**Finding the share of Cl replaced by Br that gives SrHCl (P4/nmm) the wanted volume per atom**

Using PBEsol in VASP 6.6.1, we look for the share of Cl replaced by Br at which SrHCl (P4/nmm) reaches a volume per atom of 20.4 Å³, allowing 0.1 Å³ either way. Runs can only be done at the following settings: 0, 25, 50, 75 and 100 %.

The first result, at 100 %, is 20.9 Å³.

The first run already used the setting at one end of the range, and the result came out too high. That leaves only the settings on one side, so the next run uses 50 %, which gives 19.9 Å³.

The last two runs, joined by a straight line, point to about 75 %. So we take 75 %, the closest available setting, which gives 20.4 Å³.

This is close enough to the target of 20.4 Å³, which ends the search after three runs.